Given 11 crystals of space group Pmmn, we look for one whose volume per atom equals 24.3 Å³ within 0.4 Å³, calculating candidates one by one with PBE+U in VASP. For all candidates, the mean atomic mass is available beforehand:

| candidate | mean atomic mass (u) |
|---|---|
| Gd3Pd6Sb5 | 122.79 |
| GdIn6Ni3 | 102.22 |
| EuIn3Au3 | 155.33 |
| CaCrFeO4 | 30.27 |
| CaCr3O7 | 28.01 |
| CaVMn2O7 | 28.44 |
| Eu3Pd6Sn5 | 120.57 |
| SrMnCrO4 | 36.94 |
| Li2Gd2SiGe | 71.52 |
| Na3V4O8 | 26.72 |
| NaV2O4 | 26.98 |

Earlier results for crystals of space group Pmmn show that those with a higher mean atomic mass mostly have a larger volume per atom. This guides the choice of the next candidate.

1. The first candidate is CaCr3O7. Its volume per atom comes out as 13.1 Å³.
2. This is too low, so a crystal with a higher mean atomic mass is tried next: EuIn3Au3, whose mean atomic mass is 155.33 u. It gives 24.2 Å³.

The search therefore ends with this crystal.